## Looking through crystals of space group P4mm for a target formation energy

Which of 9 crystals of space group P4mm has a formation energy of -1.6592 eV/atom, within 0.0400 eV/atom? We calculate the formation energy with rev-vdW-DF2 in VASP, one candidate at a time. From earlier calculations, the candidates have the following values of mean nearest-neighbour distance.

```
candidate,mean nearest-neighbour distance (Å)
ZnSn2O3,2.1286
Mg2CdSnO4,2.0822
ZnPb2O3,2.1873
Zn3CuGe2O6,2.0325
Al2TlSbC,2.3003
LiGaO2,1.8966
ZnGe2O3,2.0413
Ni2Pd2SiGe,2.3568
CuGe2Sn3O6,2.1183
```

Earlier results for crystals of space group P4mm show that those with a larger mean nearest-neighbour distance mostly have a higher formation energy. We use this to guide the choice of the next candidate. A first calculation for Al2TlSbC gives 0.2858 eV/atom. That is too high. Moving to a smaller mean nearest-neighbour distance, we take LiGaO2, whose mean nearest-neighbour distance is 1.8966 Å. Its result is -1.6753 eV/atom. Since this is close enough to -1.6592 eV/atom, we have found the crystal and stop here after two runs.